This entry records a search among 11 crystals of three elements for one with a Young's modulus of 157.1 GPa, within 9.0 GPa. Candidates are calculated one after another with MACE-MPA-0, using MACE 0.3.16.

Previously calculated values of the volume per atom are as follows for each candidate.

| candidate | structure | volume per atom (Å³) |
|---|---|---|
| In7As6P | R3m | 29.2 |
| VW2Ge6 | C2/m | 15.2 |
| Zn6CdO7 | R3m | 13.0 |
| Na3InO2 | Pmmm | 17.8 |
| Y3SbP2 | Immm | 25.1 |
| CoNi2Pt | P4mm | 12.3 |
| Be3PbO4 | P-62c | 10.7 |
| FeAsO4 | Cmcm | 12.3 |
| TiNbRu2 | Heusler | 15.3 |
| Zr2VN3 | Immm | 11.3 |
| CaZrP2 | R-3m | 21.3 |

The choice is guided by earlier results for crystals of three elements: in these, the Young's modulus is mostly lower where the volume per atom is larger. Starting with TiNbRu2, the result is 133.2 GPa. Since this lies below the target, the next candidate is Zn6CdO7, with a smaller volume per atom of 13.0 Å³. It gives 97.2 GPa. Zn6CdO7 goes against the expected trend, moving the result away from the target. Other factors besides the volume per atom must matter. As the result is too low, the search moves to a smaller volume per atom, choosing Be3PbO4 (10.7 Å³). This gives 160.2 GPa. This is the crystal that matches 157.1 GPa, so the search finishes here.